Among 8 crystals of space group F-43m, a crystal with a band gap of 5.2 eV, within 0.1 eV, was sought by calculating the band gap of one candidate after another with HSE06@PBE in GPAW 26.7.0. Before the calculations, the structures were relaxed with r2SCAN.

The table below gives the known mean atomic mass of every candidate.

```
candidate   mean atomic mass (u)
BaCaZrHfO6                  54.3
BeMoO4                      28.2
NaLiSiH6                     7.1
NaClO4                      20.4
CsRbPtI6                   130.5
CdZnS2                      60.5
Zn4SiSnO8                   38.3
BaSrZrSnO6                  53.1
```

For crystals of space group F-43m, earlier calculations indicate that the band gap is mostly smaller where the mean atomic mass is higher. The search made use of this. Starting with CsRbPtI6, the calculation gives a band gap of 1.2 eV. The result lies below the target, and the search moves to a lower mean atomic mass. For BaCaZrHfO6 (54.3 u) the calculation yields 5.3 eV. BaCaZrHfO6, at 5.3 eV, fulfils the requirement, completing the search after two runs.